### Finding the share of Se replaced by S that gives GaSe (R3m) a chosen lattice parameter a

The question here is at which share of Se replaced by S the lattice parameter a of GaSe (R3m) reaches 6.352 Å, within 0.020 Å. We answer it with r2SCAN+D3(BJ) calculations in the unnamed code. Keep in mind that runs are possible only at 0, 25, 50, 75 and 100 %, and at no other setting.

At 25 %, our first calculation comes out at 6.424 Å. The value is above the target, and one point doesn't show us the direction. A second run at 50 % gives 6.342 Å.

This result is close enough to the target of 6.352 Å, which ends the search. If we interpolate between the runs, we would hit exactly 6.352 Å at about 47.0 %.